Sought is the pressure at which ScAl2BiO6 (I-42m) has a lattice parameter c of 7.4305 Å, within 0.0050 Å. Calculations with PBEsol in GPAW 26.7.0 are used. Runs are restricted to 0, 4, 8 and 16 GPa, and no other settings can be used.

Starting at 0 GPa, the result is 7.4527 Å. It is known that pressure usually shortens the lattice parameters. With the current value too high, 4 GPa was therefore chosen next, and 7.4272 Å was obtained. This result lies within the tolerance of the target value, so no further runs were made. An exact 7.4305 Å would correspond to about 3.48 GPa, as interpolated between the runs.